Using PBE in Quantum ESPRESSO, we calculate the formation energy of 15 crystals that contain zinc one after another until one reaches -1.82 eV/atom within 0.07 eV/atom. Each candidate's mean atomic mass, known in advance, appears in the table below.

| candidate | structure | mean atomic mass (u) |
|---|---|---|
| TiZn2GeO6 | R3 | 34.7 |
| ZnCdCu2F8 | Cccm | 38.1 |
| Zn5Te2Se2S | Cm | 77.2 |
| Mn4Zn3Au | P4/mmm | 76.6 |
| Ba3ZnP2O | P4/mmm | 79.3 |
| ZnWF6 | R-3 | 45.4 |
| Mn3ZnN | Pm-3m | 48.8 |
| MgZnCd2O4 | Cm | 47.3 |
| SrCaZn5Ni5 | Cmm2 | 62.3 |
| MgZn2CdTe4 | P3m1 | 97.2 |
| YZn | CsCl type | 77.1 |
| Zn4CdO5 | Cm | 45.4 |
| Mg2Zn3Te4Se | R3m | 83.4 |
| Zn7CdS8 | P3m1 | 51.7 |
| Zn2CdHgS4 | P3m1 | 71.5 |

Among crystals that contain zinc, a higher mean atomic mass mostly goes with a higher formation energy in earlier results. We use this trend to choose the next candidate. We start with MgZnCd2O4, whose formation energy comes out at -1.48 eV/atom. Since the result is too high, the next candidate has a lower mean atomic mass. For ZnCdCu2F8 (38.1 u), we obtain -1.82 eV/atom. This crystal meets the requirement, and no further candidates need checking.